At which biaxial strain in the (0001) plane does the mean nearest-neighbour distance of AlInO3 (R3) come to 1.9674 Å, to within 0.0010 Å? This question is addressed through MACE-MPA-0 calculations carried out in MACE 0.3.16. Calculations can be carried out only at the following settings: -1.5, -1, -0.5 and 0 %.

The initial run was made at 0 % and produced 1.9705 Å.

The value obtained so far is too high. Since stretching a crystal usually moves its atoms apart, the next run was made at -0.5 %, which gives 1.9649 Å. The available settings do not permit a result within the tolerance. The results for -0.5 % and 0 %, which are adjacent, bracket the target of 1.9674 Å without either falling inside the tolerance. The setting -0.5 % comes nearest, with 1.9649 Å, and linear interpolation gives an estimate of about -0.28 % for the target.